For MgO2 (Pa-3), the question was at which biaxial strain in the (001) plane its volume per atom would equal 9.692 Å³, within 0.009 Å³. It was answered with MACE-MPA-0 calculations run in MACE. The settings open to the runs were limited to -1.5, -1, -0.5 and 0 %.

The starting point was 0 %, where the value came out as 9.873 Å³.

The value so far was too high. Since stretching a crystal usually gives it more volume, the next run used -0.5 %, which gave 9.814 Å³.

From the last two runs, a linear estimate placed the target near -1.53 %. The closest setting that could be used was -1.5 %, where the value was 9.695 Å³.

That value was close enough to 9.692 Å³, and the search stopped there, having taken three runs.